### Crystals of space group R3 and the search for a wanted density of states near the Fermi level

This section searches 8 crystals of space group R3 for a density of states near the Fermi level of 0.10 states/eV per atom, with a tolerance of 0.02 states/eV per atom. We compute the density of states near the Fermi level of one candidate after another with r2SCAN+rVV10 in VASP. A relaxation with PBE precedes these calculations and fixes the crystal structures. We know the mean atomic mass of all candidates in advance, as the table below shows.

```
candidate   mean atomic mass (u)
ScTiBi2O6                     61
Co3RuSi3Ge                    54
Mn2CoSnO6                     38
Ta3Co3RuGe                   112
Si7Ge                         34
Ni4Si3Ge                      49
Si7C                          26
Mn2FeSnO6                     38
```

Among crystals of space group R3, a higher mean atomic mass mostly goes with a higher density of states near the Fermi level, as earlier results show. The search uses this relation to choose its candidates.

A first calculation, for Mn2CoSnO6, returns 0.41 states/eV per atom. Too high a value calls for a lower mean atomic mass. With 26 u, Si7C fits, and its calculation yields 0.09 states/eV per atom. The result meets the target of 0.10 states/eV per atom, so this crystal is the one sought.